The task: find the strain along [010] under uniaxial stress that gives GeSn3O8 (P2) a volume per atom of 12.03 Å³, within 0.01 Å³. We calculate with PBE in SIESTA. We restrict the search to the settings we can compute, which are -1, 0, +1 and +2 %.

The search starts at -1 %, with a result of 11.88 Å³. Physics points the way here: stretching a crystal usually gives it more volume. With the value too low, we pick 0 %. The result is 11.93 Å³. The last two runs give a linear estimate of about +2.0 %. We choose +2 %, the closest setting, and find 12.03 Å³. That is close enough to 12.03 Å³, and we stop here after three runs.